## Which of the crystals of space group C2 has the mean nearest-neighbour distance we need

We are looking among 13 crystals of space group C2 for one with a mean nearest-neighbour distance of 2.1154 Å, to within 0.0400 Å. Each candidate is calculated separately with PET-MAD-S 1.6 in UPET 0.3.1.

The table below lists the mean atomic mass of each candidate, which is already known.

| candidate | mean atomic mass (u) |
|---|---|
| Al3Ga2Sb5 | 83 |
| LaScSi2O7 | 32 |
| GeCO4 | 25 |
| In4N3F3 | 56 |
| Si4Se7S | 58 |
| Si5C7 | 19 |
| Ti3MoSi2C6 | 31 |
| Na2AlInSi4O12 | 25 |
| Cd2Pb2Sb3P | 129 |
| AgAuPb3 | 185 |
| Al4N3F3 | 21 |
| ScAl2In3N6 | 44 |
| Ga4N3F3 | 38 |

To pick candidates we lean on earlier results for crystals of space group C2: those with a higher mean atomic mass mostly have a larger mean nearest-neighbour distance.

For Al3Ga2Sb5, the first candidate, the mean nearest-neighbour distance is 2.6682 Å.

Above target, so we go to Al4N3F3, whose mean atomic mass is lower at 21 u. Result: 1.8576 Å.

The result is below the target. We move to a higher mean atomic mass and pick ScAl2In3N6 (44 u), which gives 2.1348 Å.

This is within the tolerance, so the search ends with this crystal after three runs.